Which of 9 films with (100) faces has an electron affinity of 6.29 eV, within 0.10 eV? The electron affinity is calculated for one candidate at a time, with PBEsol in VASP.

Earlier calculations give the band gap of each candidate. The table below lists them.

```json
[
  {"candidate": "GaInAs2(100)", "crystal structure": "Pmn2_1", "film": "4.1 Å", "band gap (eV)": 1.7},
  {"candidate": "AlGa2P3(100)", "crystal structure": "Imm2", "film": "7.7 Å", "band gap (eV)": 1.2},
  {"candidate": "ZrTiO4(100)", "crystal structure": "I-4m2", "film": "7.8 Å", "band gap (eV)": 3.0},
  {"candidate": "Zr3S2O4(100)", "crystal structure": "–", "film": "8 Å, S at the surface", "band gap (eV)": 1.3},
  {"candidate": "CdPb3Te4(100)", "crystal structure": "C2/m", "film": "7.3 Å", "band gap (eV)": 0.3},
  {"candidate": "V2CuO6(100)", "crystal structure": "P-1", "film": "13.8 Å", "band gap (eV)": 0.5},
  {"candidate": "Cs2S3(100)", "crystal structure": "Cmc2_1", "film": "15.1 Å", "band gap (eV)": 1.4},
  {"candidate": "ZrSi3O8(100)", "crystal structure": "Cmmm", "film": "9.1 Å", "band gap (eV)": 1.9},
  {"candidate": "BaSrHf2O6(100)", "crystal structure": "I-42m", "film": "8.7 Å", "band gap (eV)": 3.6}
]
```

In films with (100) faces, the band gap and the electron affinity mostly move in opposite directions, as earlier results show. Those with a larger band gap thus tend to have a smaller electron affinity. This guided the search.

1. The search starts with BaSrHf2O6(100). The result is 2.31 eV.
2. The result is below the target. So the next candidate has a smaller band gap: V2CuO6(100), at 0.5 eV. It gives 6.31 eV.

The crystal meets the condition. The search took two runs.